The aim is to find, among 11 crystals of space group Cm, one with a minimum direct gap of 3.4 eV within 0.1 eV. Candidates are calculated one by one using r2SCAN+D3(BJ)-ATM in the unnamed code. The mean atomic mass of each candidate is already known and is listed below.

```
candidate     mean atomic mass (u)
ScAlGa4N6                     36.2
Sc2AlInN4                     36.0
GaIn3Se4                      91.3
Ga7AsP6                       53.5
Sc2AlGaO6                     28.3
Ga2SiGeO7                     32.0
Al2SiGeO7                     24.2
Al7AsP6                       32.1
ZrHf3Se3S5                    85.3
Al2GaInTeSe3                  75.4
NbReMoS6                      63.0
```

For crystals of space group Cm, earlier calculations indicate that a smaller minimum direct gap mostly accompanies a higher mean atomic mass. The candidates are ranked accordingly.

We begin with GaIn3Se4, which gives 0.9 eV. As the value falls short of the target, a crystal with a lower mean atomic mass is chosen next. This is ScAlGa4N6, at 36.2 u, and the result is 2.9 eV. The last result is short of the target, so the search moves to Al2SiGeO7, which has a lower mean atomic mass (24.2 u). It returns 4.6 eV. The last two results, joined by a straight line, indicate a mean atomic mass of around 32.7 u. The closest candidate still available is Al7AsP6 (32.1 u). Its result is 2.1 eV. From the last two results, a linear estimate places the target at about 28.0 u in mean atomic mass. Among those left, Sc2AlGaO6 is nearest, with 28.3 u, and returns 3.5 eV. The value is close enough to 3.4 eV, so this is the crystal required.